Matching a required maximum atomic spin moment within crystals of space group P4/nmm

The task is to find, among 13 crystals of space group P4/nmm, one whose maximum atomic spin moment is 1.905 μB within 0.100 μB. The maximum atomic spin moment comes from PBEsol calculations in GPAW 26.7.0, run for one candidate at a time. Earlier calculations give the volume per atom for every candidate, listed below.

| candidate | volume per atom (Å³) |
|---|---|
| FeCoPtMo | 13.002 |
| NiPd | 12.608 |
| CaMnBi2 | 26.048 |
| KMnAs | 23.227 |
| CoAg | 13.652 |
| MnCdSb2 | 22.196 |
| Co2As | 11.843 |
| KMnSb | 27.337 |
| CeRuPO | 15.562 |
| KMnP | 25.841 |
| LaFeAsO | 16.754 |
| KMnBi | 29.310 |
| CaMnSi | 19.169 |

The choice follows a trend seen in earlier results for crystals of space group P4/nmm: those with a larger volume per atom mostly have a larger maximum atomic spin moment as well. Starting with KMnSb, the calculated maximum atomic spin moment is 3.614 μB. That is too high, so the next pick has a smaller volume per atom: CaMnSi, with 19.169 Å³. It gives 1.890 μB. That is within the tolerance, so this crystal is the one being looked for.